What pressure puts the lattice parameter a of KCdI3 (cubic perovskite) at 5.79 Å? Within 0.02 Å is good enough. We try settings one by one with r2SCAN in VASP 6.6.1. We can't pick any setting we like. We can run at 0, 2, 4, 6 and 8 GPa, and only there.

Let's begin at 0 GPa. We get 5.94 Å.

Our value is too high. Because pressure usually shortens the lattice parameters, the next step is 2 GPa. It gives 5.79 Å. That is inside the tolerance. We end the search after two runs.